This section looks for a Young's modulus of 162 GPa, to within 4 GPa, among 8 crystals that contain indium. The Young's modulus of each candidate is computed separately with PET-MAD-S 1.6 in UPET. Values of the formation energy for all candidates were available from earlier calculations and are collected below.

| candidate | formation energy (eV/atom) |
|---|---|
| In2CuBiSe2 (I-4m2) | -0.3282 |
| YSc4InN6 (C2/m) | -1.7789 |
| GaIn2As2P (I-4m2) | -0.3859 |
| In2AsP (I-42d) | -0.3777 |
| Ga3InSb4 (P3m1) | -0.2085 |
| Al3Ga2InP6 (Cm) | -0.5936 |
| GaInBi2 (P3m1) | -0.0305 |
| AlGaIn4As6 (Cm) | -0.4140 |

The choice is guided by earlier results for crystals that contain indium, in which a higher formation energy mostly coincides with a lower Young's modulus.

We start with AlGaIn4As6, which gives 76 GPa. This lies below the target. With its lower formation energy of -0.5936 eV/atom, Al3Ga2InP6 is calculated next and gives 112 GPa. The result falls short of the target. The next candidate therefore has a lower formation energy: YSc4InN6 (-1.7789 eV/atom), which gives 314 GPa. For the target of 162 GPa, the computed values and the search rule place the required formation energy between -1.7789 eV/atom and -0.5936 eV/atom. No remaining candidate has formation energy in this range, so the search was stopped after three runs. The nearest value obtained was 112 GPa, for Al3Ga2InP6.